**ScS (rock salt): setting the net spin moment per atom by means of share of Sc replaced by Mn**

The aim is to find the share of Sc replaced by Mn at which the net spin moment per atom of ScS (rock salt) reaches 0.5 μB, within 0.1 μB. This is determined by calculations with r2SCAN in GPAW 26.7.0. Calculations are available only at the following settings: 25, 50, 75 and 100 %.

Starting at 75 %, the value obtained is 1.8 μB. The result lies above the target. To establish which way the value moves, a further run is made at 25 %. It yields 0.5 μB. This is sufficiently close to 0.5 μB, and the search concludes at this point.